## Screening films with (001) faces by density of states near the Fermi level

We look for a crystal among 11 films with (001) faces with a density of states near the Fermi level of 0.92 states/eV per atom. A deviation of up to 0.03 states/eV per atom is accepted. Each candidate is calculated separately with GPAW at the r2SCAN level. Earlier calculations give the mean nearest-neighbour distance of each candidate. The table below lists them.

\begin{tabular}{lrrr}
\hline
candidate & crystal structure & film & mean nearest-neighbour distance (Å) \\
\hline
TiC(001) & rock salt & 8.6 Å & 2.124 \\
TaC(001) & rock salt & 8.9 Å & 2.129 \\
CuAg(001) & P4/nmm & 21.5 Å & 2.597 \\
La(001) & fcc & 7.7 Å & 3.529 \\
In(001) & I4/mmm & 11.3 Å & 3.319 \\
TiCu2(001) & Cmcm & 6.5 Å & 2.560 \\
Hf2TaC3(001) & Immm & 14.5 Å & 2.222 \\
TiGe2(001) & Fddd & 10.9 Å & 2.620 \\
AlMoB(001) & Cmcm & 4.6 Å & 2.136 \\
Mo(001) & bcc & 11.0 Å & 2.669 \\
HfTa2Ge6(001) & C222 & 6.8 Å & 2.657 \\
\hline
\end{tabular}

Among films with (001) faces, a larger mean nearest-neighbour distance mostly goes with a higher density of states near the Fermi level. This comes from earlier results. It helps us pick the next candidate.

1. Candidate 1 is TiGe2(001). It gives 0.67 states/eV per atom.
2. Below target. The next choice is Mo(001), with a larger mean nearest-neighbour distance of 2.669 Å. Its result is 0.91 states/eV per atom.

This crystal meets the target of 0.92 states/eV per atom within the tolerance. We stop here, after two runs.